Search over 9 films that contain carbon for an ionisation energy of 4.61 eV, within 0.10 eV. Method: HSE06@PBE. Program: GPAW 26.7.0. One candidate per run. Relaxation of the structures was done earlier, with PBE.

The band gap of each candidate is known from earlier calculations. The table lists them.

```
candidate        crystal structure                   film  band gap (eV)
CsCSN(100)                       –  8 Å, S at the surface            5.0
SiC(110)               zinc blende       20.1 Å, H-capped            2.5
CaMgC4(010)                     Cm                  3.7 Å            4.7
ZrSiC2(10-10)               P6_3mc                  8.8 Å            1.3
BaMgC2O6(11-20)               R-3m                 10.2 Å            5.8
Na4ZrCO6(100)                   C2                 14.0 Å            4.4
SnCO4(100)                     I-4                  4.8 Å            3.7
SnC(110)               zinc blende        7.2 Å, H-capped            2.9
Al2CS(11-20)                   R3m                  8.7 Å            1.4
```

For films that contain carbon, band gap and ionisation energy mostly rise together: a larger band gap, a higher ionisation energy. This guides which candidate comes next.

The search starts with Na4ZrCO6(100). The result is 5.71 eV.

The result is above the target. SnC(110) has a smaller band gap (2.9 eV) and is tried next. It gives 5.05 eV.

By a straight line through the two latest results, the target lies near a band gap of 1.9 eV. Al2CS(11-20) is closest among the rest, at 1.4 eV, and gives 5.13 eV.

The rule of thumb fails for Al2CS(11-20). Its result lies further from the target. Other things than the band gap matter too. Search continues. To bring the value down, a crystal with a smaller band gap is needed. ZrSiC2(10-10), with a band gap of 1.3 eV, gives 4.64 eV.

This is the one that was looked for, with the target of 4.61 eV met.